Which of 10 crystals that contain gold has an elastic constant C12 of 110 GPa, within 4 GPa? The candidates are calculated one by one with PET-OMat-S in UPET 0.3.1.

The volume per atom of each candidate is known from earlier calculations and is listed below.

```
candidate,volume per atom (Å³)
Al2In2CoAu (R-3m),19.965
CuAu3Sn4 (P-3m1),22.743
InNi3AuBi (P3m1),16.035
In3Ag2Au3Pd4 (P-3m1),17.768
LiAu2 (P6/mmm),17.906
AuPO2 (R-3m),13.366
Ni6AuHg (P-6m2),12.867
V2CuAuSe4 (P-6m2),19.411
InNi2Au (P4/mmm),14.781
CuAuPd2 (P3m1),15.231
```

For crystals that contain gold, earlier results indicate that the elastic constant C12 is mostly lower where the volume per atom is larger. The choice of the next candidate follows this.

The first crystal calculated is In3Ag2Au3Pd4, with the result 98 GPa. The result lies below the target. Moving to a smaller volume per atom, the next candidate is InNi3AuBi, at 16.035 Å³, and it gives 108 GPa. This crystal is therefore the one sought, and the search ends.